Pressure and the minimum optical phonon frequency of YOF (R-3m)

This part of the data set records a search for the pressure that brings the minimum optical phonon frequency of YOF (R-3m) to 132.9 cm⁻¹, to within 0.4 cm⁻¹, using calculations with SevenNet-0 in SevenNet. The settings available for runs are 0, 2.5, 5 and 10 GPa, and each run uses exactly one of them.

The first run, at 10 GPa, gives 135.3 cm⁻¹.

The search began at one end of the settings, where the result turned out too high. Only one direction was left open after that, and the following run, at 5 GPa, gave 132.9 cm⁻¹.

This is within the tolerance of the target, so the search ended here after two runs.